Goal: find the strain along [0001] under uniaxial stress at which Mo2Te3Se (P3m1) has a band gap of 0.40 eV within 0.01 eV, using vdW-DF2 calculations in SIESTA. Prior to these calculations, rVV10 was used to relax the structures. Sampling is restricted to -2, -1, 0, +1 and +2 %, with nothing in between.

Starting at +1 % yields 0.50 eV. One point cannot show which way lowers the value, so a second run is made at 0 %: 0.45 eV.

Following a straight line through the last two runs leads to about −1.0 %. At −1 %, nearest to that, the result is 0.40 eV. This falls within the tolerance, so the search for 0.40 eV ends with three runs.